## Finding the thickness of a film with (10-10) faces at which BN (wurtzite) reaches a target ionisation energy

Calculations with PBEsol in GPAW were used to determine the thickness of a film with (10-10) faces at which BN (wurtzite) attains an ionisation energy of 6.383 eV, within 0.030 eV. Within this study, runs can be made at 6.6, 8.8, 11 and 13.2 Å and at no other setting.

The first run, at 13.2 Å, gives 6.476 eV. 8.8 Å was tried next, because the first run, made at the end of the range of settings, gave a value that was too high and left candidates on one side only. It gave 6.397 eV. The result agrees with the target of 6.383 eV within the tolerance, so the search stopped here.